This search varies the pressure for LiCuCl2 (R-3m). The target is a band gap of 2.03 eV, give or take 0.05 eV. The calculations use PBE in CP2K. We can run at 0, 3, 6, 9 and 12 GPa. No other settings are possible.

The first run, at 6 GPa, gives 1.80 eV. This is too low. One run does not show which way to go. A second run at 0 GPa gives 1.31 eV. By a linear estimate, the target lies at about 8.8 GPa. The next run is at 9 GPa, the nearest available setting. It yields 2.02 eV. The tolerance is met, so the search ends. It took three runs in total.